Task: find the biaxial strain in the (100) plane at which MgSiO3 (Cm) has a minimum direct gap of 1.514 eV (tolerance 0.020 eV). Method: PBEsol, in Quantum ESPRESSO. Only the settings -1.5, -0.75, 0, +0.75 and +1.5 % are available for calculation.

Starting at 0 %: 1.692 eV. Since the value is too high and one run cannot show the direction, the next run is at +0.75 %. It gives 1.770 eV.

Estimate (straight line, last two runs): -1.71 %. Available setting closest to it: -1.5 %, with 1.512 eV. The target is 1.514 eV, and this result is within the tolerance. Total: three runs.

The runs, in order of execution:

| strain (%) | minimum direct gap (eV) |
|---|---|
| 0 | 1.692 |
| 0.75 | 1.770 |
| -1.5 | 1.512 |